The task is to find, among 13 crystals of three elements, a crystal whose maximum lasting d-shell moment is 2.61 μB to within 0.07 μB. Each candidate is calculated in turn with PBEsol+DMFT, using w2dynamics 1.1.5 on the bands of Quantum ESPRESSO 7.5. The structures entering these calculations come from an earlier relaxation with r2SCAN. The DMFT results are for the paramagnetic state at 600 K. From earlier calculations we know the maximum instantaneous d-shell moment of each candidate, and these values are collected in the table that follows.

```
candidate             max. instantaneous moment of a d shell (μB)
LiPd2Sn (Heusler)                                             0.6
Ta2PdO6 (P4_2/mnm)                                            1.7
Ti2AlW (P4/mmm)                                               1.6
VMoN (Imma)                                                   1.8
Fe2RuSn (F-43m)                                               2.8
CaNi4O8 (R-3m)                                                1.8
Ba3NiO4 (I4/mmm)                                              1.9
Al2CoCu (Cmme)                                                1.3
Ni4Si5Ge3 (P-43m)                                             1.0
HfRhP (half-Heusler)                                          1.2
NbW2Si6 (Fmmm)                                                1.7
Al3CuRu2 (P4/mmm)                                             1.4
GaRh5P (P4/mmm)                                               1.2
```

The choice of candidates is guided by earlier results for crystals of three elements, in which a larger maximum instantaneous d-shell moment mostly comes with a larger maximum lasting d-shell moment.

1. We begin the search with Al2CoCu, obtaining a maximum lasting d-shell moment of 0.04 μB.
2. Because the value is below the target, we look for a larger maximum instantaneous d-shell moment and take Fe2RuSn (2.8 μB). Its result is 2.64 μB.

With this result the search is over, because this crystal is the one being sought.